# Screening crystals that contain phosphorus by their minimum direct gap

The task is to pick, from 9 crystals that contain phosphorus, one with a minimum direct gap of 2.72 eV, allowing 0.09 eV either way. The minimum direct gap of each candidate is calculated with PBE0@PBE in GPAW 26.7.0, one at a time. Before these calculations, the structures had been relaxed with another method, PBE.

For each candidate we already know the mean atomic mass, as the following table shows.

| candidate | structure | mean atomic mass (u) |
|---|---|---|
| AlGaBP3 | C222_1 | 33 |
| SnPN3 | Amm2 | 38 |
| Al2GaP3 | Cm | 36 |
| AlInSbP | Pmm2 | 74 |
| Ga5AsP4 | Cm | 55 |
| Y3BePS4 | P-43m | 48 |
| AlP | zinc blende | 29 |
| SrIn2SbP | P6_3mc | 94 |
| Al3As2P | P3m1 | 44 |

To choose among the candidates, we relied on a trend seen in earlier results for crystals that contain phosphorus: a higher mean atomic mass mostly goes with a smaller minimum direct gap.

1. First we calculate Al2GaP3, which gives 3.14 eV.
2. Since we are above the target, we look for a higher mean atomic mass. For Al3As2P it is 44 u, and the result is 3.50 eV.
3. Against the rule of thumb, Al3As2P takes us further from the target. The mean atomic mass is clearly not the whole story, but the search goes on. We need to bring the value down, so the next crystal should have a higher mean atomic mass. We pick Ga5AsP4 (55 u) and get 2.70 eV.

So this is the crystal that was sought, and the search ends at this point.